# The strain along [001] under uniaxial stress that gives ZrHfC2 (P4/mmm) a chosen volume per atom

The task is to find a strain along [001] under uniaxial stress for ZrHfC2 (P4/mmm). At that strain along [001] under uniaxial stress, the volume per atom should be 12.472 Å³, within 0.020 Å³. Calculations with PBEsol in SIESTA answer this. The settings at which a calculation may be performed are restricted to -3.6, -2.4, -1.2 and 0 %.

At 0 %, the first run yields 12.526 Å³. So far the result was too high. It is known that stretching a crystal usually gives it more volume. That pointed to -2.4 % as the next setting. The run gave 12.332 Å³. A linear estimate from the last two runs points to about -0.7 %. The run at -1.2 % is the nearest possible. Its value is 12.427 Å³. The available settings cannot reach 12.472 Å³. The target lies between the results of the neighbours -1.2 % and 0 %. Each result is outside the tolerance. The nearer one belongs to -1.2 %: 12.427 Å³. On a straight line, the target would be reached at about -0.7 %.